**A target electron affinity among films that contain sulfur**

The question here is which of 9 films that contain sulfur has an electron affinity of 3.07 eV, within 0.05 eV. The electron affinity is calculated for one candidate at a time with LDA in SIESTA 5.4.2. The crystal structures had been relaxed beforehand with r2SCAN.

From earlier calculations, the band gap is available for every candidate. These values appear in the table that follows.

```
candidate           crystal structure    film  band gap (eV)
CdHgSeS(11-20)                   P3m1   8.5 Å            1.3
ZnCdSeS(010)                   Pmc2_1  21.1 Å            1.2
Mg3HgSe2S2(11-20)                P3m1   4.1 Å            2.6
Mg2SeS(110)                    P4/mmm   5.3 Å            2.7
Cd5Se2S3(100)                   I-4m2   8.4 Å            1.5
Na3SbS4(001)                    I-43m  17.8 Å            1.9
CuSiAsS(11-20)                    R3m   9.4 Å            0.3
MgPb3S4(10-10)                   R-3m   3.5 Å            0.3
Li3AlGa2Se3S3(010)                 Cm   5.5 Å            1.5
```

Within films that contain sulfur, earlier results show that the electron affinity is mostly smaller where the band gap is larger. This tendency guides the selection. For CuSiAsS(11-20), the first candidate, the electron affinity comes out as 5.01 eV. Too high a result points to a larger band gap, and Mg3HgSe2S2(11-20), at 2.6 eV, is calculated next, yielding 3.45 eV. Next comes Mg2SeS(110), chosen for its larger band gap of 2.7 eV because the last result was too high, and it yields 3.08 eV. Here the tolerance is met, and this crystal is the one that was looked for.